Selection of a crystal with a target isotopically pure lattice thermal conductivity at 300 K from crystals that contain zinc

The target is an isotopically pure lattice thermal conductivity at 300 K of 12.79 W/(m K), within 1.00 W/(m K), among 14 crystals that contain zinc. The isotopically pure lattice thermal conductivity at 300 K is obtained for one candidate at a time from PBEsol calculations in VASP.

The table below lists the candidates together with their mean atomic masses, which are already known.

\begin{tabular}{lrr}
\hline
candidate & structure & mean atomic mass (u) \\
\hline
LiZnN & half-Heusler & 28.8 \\
Zn2SeS & P-4m2 & 60.4 \\
Zn2CdSe2S & Imm2 & 72.2 \\
MgZn3Te4 & P-43m & 91.4 \\
Zn4SeS3 & Pmm2 & 54.6 \\
Zn2HgTe3 & I-4m2 & 119.0 \\
Mg4ZnO5 & I4/mmm & 24.3 \\
NaZnAs & P4/nmm & 54.4 \\
MgZn2O3 & Cmc2\_1 & 33.8 \\
Zn2CdSe3 & Imm2 & 80.0 \\
Zn2GaCuS4 & I-42m & 49.0 \\
ZnGeAs2 & I-42d & 72.0 \\
Zn2BeSe2S & Imm2 & 55.0 \\
MgZnO2 & P-6m2 & 30.4 \\
\hline
\end{tabular}

In earlier results for crystals that contain zinc, the mean atomic mass and the isotopically pure lattice thermal conductivity at 300 K mostly move in opposite directions: a higher mean atomic mass goes with a lower isotopically pure lattice thermal conductivity at 300 K. This is used to select candidates.

The search begins with Zn4SeS3, which gives 20.91 W/(m K).

This is too high, so a crystal with a higher mean atomic mass is taken next: Zn2CdSe3, whose mean atomic mass is 80.0 u. It gives 7.77 W/(m K).

A straight line through the last two results puts the target at a mean atomic mass of about 70.3 u. ZnGeAs2 comes nearest among those left, at 72.0 u. It gives 18.12 W/(m K).

A straight line through the last two results puts the target at a mean atomic mass of about 76.1 u. Of the remaining candidates, Zn2CdSe2S comes nearest (72.2 u), and it gives 9.51 W/(m K).

The search ends here without a match. Taken together with the guiding rule, the results so far place the mean atomic mass of the wanted crystal between 72.0 u and 72.2 u, yet none of the untried candidates falls in this interval. The closest result, obtained after four runs, was that of Zn2CdSe2S, at 9.51 W/(m K).